**A search among crystals of space group P4/mmm that contain copper for a given shear modulus**

Which of 13 crystals of space group P4/mmm that contain copper reaches a shear modulus of 60.15 GPa within 1.00 GPa? We answer this by calculating each candidate in turn with EAM in LAMMPS 22 Jul 2025.

Previous calculations supply the volume per atom for each candidate, listed here.

| candidate | volume per atom (Å³) |
|---|---|
| FeCo2Cu | 11.45 |
| CoCu2Ag | 13.39 |
| CuPt2W | 14.73 |
| Zr2CuPt | 18.00 |
| Co7Cu | 11.24 |
| Cu5Ag | 13.03 |
| Co2NiCu | 11.23 |
| FeCu3 | 11.88 |
| CoCu6Ag | 12.62 |
| Fe6NiCu | 11.84 |
| Fe2NiCu | 11.65 |
| Ti2CoCu | 14.45 |
| Fe4CoNi2Cu | 11.51 |

The choice follows a trend in earlier results for crystals of space group P4/mmm that contain copper: a larger volume per atom usually comes with a lower shear modulus. Our first calculation, on FeCu3, returns 40.87 GPa. Too low. The next candidate, Co2NiCu, has a smaller volume per atom (11.23 Å³) and yields 68.80 GPa. A linear estimate from the last two results suggests a volume per atom of about 11.43 Å³. Among those left, FeCo2Cu is nearest, at 11.45 Å³. Its result is 52.08 GPa. Since the value lies below the target, we choose a smaller volume per atom and calculate Co7Cu (11.24 Å³), which gives 60.72 GPa. With this result the search finds its crystal and stops after four runs.